### Dependence of the minimum direct gap of Zn6Al3GaO12 (Cm) on biaxial strain in the (001) plane

The question addressed here is at which biaxial strain in the (001) plane the minimum direct gap of Zn6Al3GaO12 (Cm) comes to 3.00 eV within 0.01 eV. Calculations with mBJ in VASP 6.6.1 provide the answer. A relaxation with r2SCAN preceded these calculations and supplied the crystal structures. Calculations are available only at the settings -1, 0, +1 and +2 %.

The first run, at 0 %, gives 3.15 eV.

As the value exceeds the target and the direction of change is not yet known, a further run at +2 % is made. It yields 3.01 eV. The result therefore matches the target of 3.00 eV within the tolerance, and no further runs are needed.